Finding the biaxial strain in the (100) plane that gives Ba2HfTiO6 (Amm2) the wanted band gap

I want to know at which biaxial strain in the (100) plane the band gap of Ba2HfTiO6 (Amm2) comes to 2.3 eV, within 0.1 eV. To find out, I run LDA calculations in SIESTA. The geometries were fixed in advance by a relaxation with PBEsol, and these calculations used them as they were. I can only run the calculation at the following settings: -2.4, -1.2, 0, +1.2 and +2.4 %.

I start with a run at 0 % and obtain 2.7 eV. The value so far is too high, but I do not yet know which way to go. A second run at +2.4 % gives 2.9 eV. The last step went the wrong way, so I try -1.2 %, on the other side. It gives 2.5 eV. A straight line through the last two runs reaches the target at about -3.0 %. The nearest setting available is -2.4 %, which gives 2.3 eV. That meets the tolerance, and the search is complete.